## A crystal with the wanted formation energy among crystals of three elements

We go through 10 crystals of three elements one at a time, computing the formation energy with SOGGA in VASP, until one lands within 0.06 eV/atom of -0.73 eV/atom. Known beforehand for all candidates, the mean atomic mass is:

| candidate | mean atomic mass (u) |
|---|---|
| ScHfSb (P4/nmm) | 115.1 |
| Lu4SeS3 (Pm-3m) | 109.4 |
| HfSi3O8 (Immm) | 32.6 |
| TiVC (P4/nmm) | 36.9 |
| Pd5Pt3Mo4 (C2) | 125.1 |
| Zr4CN2 (I-4m2) | 57.8 |
| TiNiGe (P-62m) | 59.7 |
| MgBi2O6 (P-42_1m) | 59.8 |
| Hf3Ti3Si4 (Amm2) | 79.1 |
| Rh2WMo (P4/mmm) | 121.4 |

The choice follows a trend from earlier results: in crystals of three elements, the mean atomic mass and formation energy mostly rise together, so a higher mean atomic mass points to a higher formation energy. We start with Pd5Pt3Mo4 and get -0.26 eV/atom. Too high. We pick Lu4SeS3 with a lower mean atomic mass of 109.4 u and obtain -1.84 eV/atom. A straight line through the last two results puts the target at a mean atomic mass of about 120.4 u. Of the candidates left, Rh2WMo comes nearest (121.4 u) and gives -0.19 eV/atom. The linear estimate from the last two results points to a mean atomic mass near 117.5 u. The closest remaining candidate is ScHfSb, at 115.1 u. Result: -0.73 eV/atom. That matches -0.73 eV/atom, and the search ends with this crystal after four runs.